### Search over share of Pb replaced by Ge for a chosen density of states near the Fermi level of CdRh2Pb3 (Fmm2)

This section searches for the share of Pb replaced by Ge at which CdRh2Pb3 (Fmm2) has a density of states near the Fermi level of 0.50 states/eV per atom, within 0.01 states/eV per atom. The runs use PBE in VASP. At present, the runs are limited to 0, 33.3, 66.7 and 100 %.

First, at 33.3 %: 0.54 states/eV per atom. Too high so far. A single point cannot tell which way the value moves, so another run is made at 66.7 %, giving 0.52 states/eV per atom.

Since the direction was right but the step too small, 100 % comes next, with 0.47 states/eV per atom. Although the target of 0.50 states/eV per atom lies between the results for 66.7 % and 100 %, no available setting reaches it within the tolerance. These two settings are neighbours. The closest result belongs to 66.7 %, at 0.52 states/eV per atom, and interpolating linearly gives about 80 % for the target.